### Search over share of Ge replaced by Si for a given band gap in AlGaGeO5 (Pc)

At which share of Ge replaced by Si does the band gap of AlGaGeO5 (Pc) reach 5.284 eV, within 0.050 eV? This is answered with HSEsol calculations in the unnamed plane-wave code. The crystal structures had been relaxed with PBE before these calculations. Calculations can be carried out only at the following settings: 0, 25, 50, 75 and 100 %.

A first run at 0 % yields 4.596 eV. With the first run at the end of the available range and its result too low, all remaining candidates lie on one side. 50 % is tried next and gives 5.043 eV. Next, a linear estimate through the last two runs gives about 77 %, so the run is made at 75 %, the nearest available. It gives 5.252 eV. That result lies within the tolerance, so the search stops here after three runs.